## Locating a specified substitution energy among platinum-doped crystals

The search covers 10 platinum-doped crystals. Target: a substitution energy of -2.02 eV, tolerance 0.30 eV. Each candidate is calculated separately with MACE-MPA-0 in MACE. Candidate distances to the site's neighbours from earlier calculations are tabulated below.

```
candidate,crystal structure,defect,mean distance to neighbours (Å)
Ag3Au,Cu3Au type,"Pt-doped, cell of 32 atoms",2.9137
Al2Cu,I4/mcm,"Pt-doped, cell of 24 atoms",2.5988
ScInCu2,Heusler,"Pt-doped, cell of 32 atoms",2.8167
Ru,fcc,"Pt-doped, cell of 27 atoms",2.7469
Ni2Ge,P6_3/mmc,"Pt-doped, cell of 36 atoms",2.6840
CoP3,Im-3,"Pt-doped, cell of 32 atoms",2.3700
Cu2ZnSnS4,I-42m,"Pt-doped, cell of 32 atoms",2.3765
TiNiSi4,P4/mmm,"Pt-doped, cell of 24 atoms",2.4719
NaHF2,R-3m,"Pt-doped, cell of 32 atoms",2.4692
Hf3N4,I-43d,"Pt-doped, cell of 28 atoms",2.3946
```

For platinum-doped crystals, earlier results show that those with a larger distance to the site's neighbours mostly have a lower substitution energy. The next candidate is chosen on this basis.

Pt-doped Cu2ZnSnS4 is calculated first. Its substitution energy is 1.70 eV.

The result is above the target, so the next candidate has a larger distance to the site's neighbours: Pt-doped Al2Cu, at 2.5988 Å. It gives -1.90 eV.

This is the crystal sought, and the search ends.